Finding the strain along [100] under uniaxial stress that gives ZrTiCN (P4/mmm) the wanted mean nearest-neighbour distance

Using SevenNet-0 in SevenNet 0.13.0, we looked for the strain along [100] under uniaxial stress at which the mean nearest-neighbour distance of ZrTiCN (P4/mmm) comes to 2.204 Å, allowing a deviation of 0.001 Å. The available runs are restricted to -1.5, 0, +1.5 and +3 %, and intermediate settings were not computed.

The search began at 0 %, where the value is 2.212 Å.

The value is above the target, but a single run gives no direction, so we tried -1.5 % next and obtained 2.216 Å.

From a straight line through the two latest points, the target should lie at about +3.0 %. The closest setting, +3 %, gives 2.205 Å.

That is close enough to the target, 2.204 Å, and the search stops here after three runs.

All of these runs are collected in the following table in the order in which they were carried out.

```
strain (%)  mean nearest-neighbour distance (Å)
0                                         2.212
-1.5                                      2.216
3                                         2.205
```